A wanted density of states near the Fermi level among crystals that contain titanium

Which of 13 crystals that contain titanium has a density of states near the Fermi level of 0.621 states/eV per atom, within 0.020 states/eV per atom? This is found by calculations with PBEsol in VASP 6.6.1, one candidate at a time.

Values of volume per atom from earlier calculations are available for all candidates. They are shown here.

\begin{tabular}{lr}
\hline
candidate & volume per atom (Å³) \\
\hline
TiAlCuW (F-43m) & 14.44 \\
LaYTi2O6 (P4/mmm) & 11.63 \\
Zr2TiC3 (P-3m1) & 11.81 \\
HfTiN2 (R3m) & 13.08 \\
TiAl2Rh (P4/mmm) & 14.55 \\
TiGaSb (Fdd2) & 17.97 \\
TiNiSi (P-62m) & 12.79 \\
TiNbCN (R3m) & 10.21 \\
TiW4 (C2/m) & 15.61 \\
TiTa2W2C5 (I4/mmm) & 10.46 \\
HfTi3 (Imm2) & 17.93 \\
Ti2CuAg (P4mm) & 15.11 \\
Zr4TiN5 (R-3m) & 11.32 \\
\hline
\end{tabular}

Earlier results are available for crystals that contain titanium. They show that those with a larger volume per atom mostly have a higher density of states near the Fermi level, and the candidates are chosen accordingly.

For HfTiN2, taken first, a density of states near the Fermi level of 0.381 states/eV per atom is found. Too low a value is found. Next comes TiW4, whose volume per atom is larger, at 15.61 Å³. The result is 0.615 states/eV per atom. The target of 0.621 states/eV per atom is met by this crystal. The search stops here.